Searching crystals that contain barium for a given effective hole mass

The question here is which of 11 crystals that contain barium reaches an effective hole mass of 0.56 mₑ, within 0.06 mₑ. Candidates are calculated one after the other with PBEsol, using VASP.

The following table collects the band gap of the candidates, as found in earlier calculations.

| candidate | structure | band gap (eV) |
|---|---|---|
| Ba2MgS3 | P-3m1 | 1.9 |
| BaHf2PbO6 | Pmm2 | 3.5 |
| Ba2IBrF2 | P4mm | 4.2 |
| BaHfBi2O6 | R32 | 0.6 |
| Ba2SrSc2S6 | I4mm | 1.0 |
| BaHfAs2O8 | P-3m1 | 3.7 |
| Ba3La2S6 | I4/mmm | 2.1 |
| Ba2BiSbCl2O4 | Amm2 | 3.0 |
| CsBaBr3 | Pnma | 4.4 |
| Ba2CdHgTe4 | Pmn2_1 | 0.9 |
| Ba3GeO4 | Pm-3m | 1.4 |

Earlier results for crystals that contain barium show that those with a larger band gap mostly have a larger effective hole mass. This guides the choice of candidates.

1. First, Ba3GeO4 is calculated. Its effective hole mass is 0.85 mₑ.
2. The last result is too high, so a crystal with a smaller band gap is next: Ba2CdHgTe4, whose band gap is 0.9 eV. It gives 0.30 mₑ.
3. By a linear estimate from the last two results, the target corresponds to a band gap near 1.1 eV. The closest remaining candidate is Ba2SrSc2S6 (1.0 eV), which yields 0.59 mₑ.

With 0.59 mₑ, Ba2SrSc2S6 reaches the target of 0.56 mₑ after three runs.